## Target substitution energy: a search through zinc-doped crystals

Target: a substitution energy of 0.76 eV, within 0.07 eV. Candidates: 10 zinc-doped crystals. Each is calculated in turn with r2SCAN in the unnamed code.

The following table gives the change in volume per atom of the candidates. These values come from earlier calculations.

```
candidate	crystal structure	defect	change in volume (%)
GaInSb2	Cm	Zn-doped, cell of 32 atoms	-0.454
TiNbAl2Ru4	R-3m	Zn-doped, cell of 32 atoms	-0.011
GaCu6Sn	P-6m2	Zn-doped, cell of 48 atoms	-0.199
GaAgSe2	I-42d	Zn-doped, cell of 40 atoms	-0.298
Ti5Al2C3	R-3m	Zn-doped, cell of 40 atoms	-0.027
BiFeO3	R3c	Zn-doped, cell of 30 atoms	-4.204
AlGaB4N6	Cm	Zn-doped, cell of 72 atoms	0.200
Ti6AlInC2	P4/mmm	Zn-doped, cell of 40 atoms	-0.169
Li2MnCoP2	P-4m2	Zn-doped, cell of 48 atoms	0.602
Cd2Sn2AsP3	C2	Zn-doped, cell of 32 atoms	-1.449
```

Among zinc-doped crystals, a larger change in volume per atom mostly goes with a higher substitution energy. Earlier results show this. The search uses it as a guide.

First, Zn-doped Li2MnCoP2 is tried. Its substitution energy is 1.05 eV. The value lies above the target. So the next candidate should have a smaller change in volume per atom. Zn-doped TiNbAl2Ru4 is chosen, at -0.011 %. Its result is 1.89 eV. The rule of thumb fails for Zn-doped TiNbAl2Ru4. Its result lies further from the target. Other factors besides the change in volume per atom matter. Since the value is too high, Zn-doped Cd2Sn2AsP3 follows. Its change in volume per atom of -1.449 % is smaller. The calculation gives -0.20 eV. A straight line through the last two results puts the target at a change in volume per atom of about -0.788 %. Among those left, Zn-doped GaInSb2 comes nearest, at -0.454 %. It gives 0.08 eV. Since the value is too low, Zn-doped Ti5Al2C3 follows. Its change in volume per atom of -0.027 % is larger. The calculation gives 0.73 eV. The tolerance is met. This crystal is the result of the search.